### Adjusting pressure to obtain a given lattice parameter a for V3Mn3Sn2 (Pm)

I want to find the pressure at which V3Mn3Sn2 (Pm) has a lattice parameter a of 5.2956 Å, within 0.0060 Å. For this, I run MACE-MPA-0 calculations in MACE 0.3.16. I can run the calculations only at the following settings: 0, 2.5, 5 and 7.5 GPa.

I start at 0 GPa. The result is 5.4200 Å. So far the value is too high. It is known that pressure usually shortens the lattice parameters. I therefore choose 2.5 GPa as the next setting and obtain 5.3707 Å.

The direction was right, but the step too short. At 5 GPa, further on, the result is 5.3291 Å. The linear estimate from the last two runs is about 7.0 GPa. The closest setting is 7.5 GPa. It gives 5.2917 Å. That meets the target of 5.2956 Å within the tolerance, and the search ends after four runs.

The following table records each of the runs above, in the order in which they were made.

```
pressure (GPa)   a (Å)
0               5.4200
2.5             5.3707
5               5.3291
7.5             5.2917
```